### A crystal with the wanted Debye temperature, picked from crystals of space group R-3m

Which of these 12 crystals of space group R-3m has a Debye temperature of 313.16 K, give or take 20.00 K? We work through them one by one with SevenNet-0 runs in SevenNet. The table below gives the mean nearest-neighbour distance of each candidate, taken from earlier calculations.

<table>
<tr><th>candidate</th><th>mean nearest-neighbour distance (Å)</th></tr>
<tr><td>Nb2Mn3Mo</td><td>2.62</td></tr>
<tr><td>Zr4C3O</td><td>2.29</td></tr>
<tr><td>Cs2Sc2SO3</td><td>2.47</td></tr>
<tr><td>Pb2TeSe</td><td>3.17</td></tr>
<tr><td>ZrPbN2</td><td>2.39</td></tr>
<tr><td>Cu3Ir</td><td>2.60</td></tr>
<tr><td>KYF4</td><td>2.32</td></tr>
<tr><td>Sc3Zn2AlO8</td><td>2.00</td></tr>
<tr><td>Zr4HfP3C2</td><td>2.47</td></tr>
<tr><td>In2Pd3Ge</td><td>2.65</td></tr>
<tr><td>Hf6AlC7</td><td>2.29</td></tr>
<tr><td>Zr2SeN</td><td>2.44</td></tr>
</table>

For crystals of space group R-3m, past results show mean nearest-neighbour distance and Debye temperature mostly moving in opposite directions: a larger mean nearest-neighbour distance, a lower Debye temperature. That steers the search. We started with Hf6AlC7. Its Debye temperature comes out at 496.03 K. The last result is above the target, so the search moves to a larger mean nearest-neighbour distance. In2Pd3Ge, with 2.65 Å, gives 163.14 K. That falls short. Trying a smaller mean nearest-neighbour distance with ZrPbN2 (2.39 Å) gives 321.48 K. That matches 313.16 K within the tolerance, so this is our crystal.